We search 12 crystals that contain aluminium for one with a transverse speed of sound of 3.7 km/s, within 0.1 km/s, computing candidates one by one with PBE in the unnamed plane-wave code. From earlier calculations, the mean nearest-neighbour distance of every candidate is already known:

| candidate | structure | mean nearest-neighbour distance (Å) |
|---|---|---|
| Al2GaB3P6 | Cm | 2.09 |
| AlIr | CsCl type | 2.61 |
| AlRuO3 | cubic perovskite | 2.01 |
| Sc4AlGaN6 | C2/m | 2.18 |
| LuScAlBiO6 | R3 | 2.04 |
| GaAlP2 | Pmn2_1 | 2.38 |
| AlGa4InAs6 | C222 | 2.50 |
| AlGaSbAs | Pm | 2.56 |
| Al4SbAs2P | Pmm2 | 2.46 |
| Al2NiRu | Heusler | 2.55 |
| AlP | wurtzite | 2.38 |
| Al2Ga3As4P | R3m | 2.45 |

Guiding the search is a trend seen earlier in crystals that contain aluminium, whose members with a larger mean nearest-neighbour distance mostly show a lower transverse speed of sound.

1. Starting from LuScAlBiO6, the calculated transverse speed of sound is 3.0 km/s.
2. Since the result falls short, the next pick has a smaller mean nearest-neighbour distance: AlRuO3 at 2.01 Å, yielding 3.7 km/s.

The search is therefore over: this crystal meets 3.7 km/s.